## Be4I5Br3 (P1): lattice parameter b as a function of pressure

Calculations with PET-MAD-S 1.6+D3(BJ), performed in UPET 0.3.1, were used to establish at which pressure the lattice parameter b of Be4I5Br3 (P1) came to 6.6564 Å within a tolerance of 0.0100 Å. Only the settings 0, 0.5, 1 and 1.5 GPa were accessible to the calculations.

The search began at 0 GPa, where the result was 6.9200 Å. The current value was too high, and because pressure usually shortens the lattice parameters, the search turned to the side this implied. At 1 GPa the result was 6.7256 Å. Drawing a straight line through the two most recent results gave an estimate of about 1.36 GPa. At 1.5 GPa, the nearest setting available, the value was 6.6624 Å. This met the target of 6.6564 Å within the tolerance, and no further runs were made.